The task was to determine at which strain along [100] under uniaxial stress ZrHfC2 (P4/mmm) has a mean nearest-neighbour distance of 2.3154 Å to within 0.0020 Å. I answered it with PET-OMAD-S runs in UPET 0.3.1. Calculations can be carried out at -4.5, -3, -1.5 and 0 % and at no other setting.

I started at 0 % and obtained 2.3197 Å. The value so far is too high. Since stretching a crystal usually moves its atoms apart, I moved to -3 %, which gave 2.2989 Å. The results at -3 % and 0 % enclose the target. A run at -1.5 % gave 2.3096 Å. This search stops without a setting that meets the tolerance. The target of 2.3154 Å falls between the results of the adjacent settings -1.5 % and 0 %, and neither is close enough. The best available is 0 %, which gave 2.3197 Å. A linear estimate between them places the target at about -0.6 %.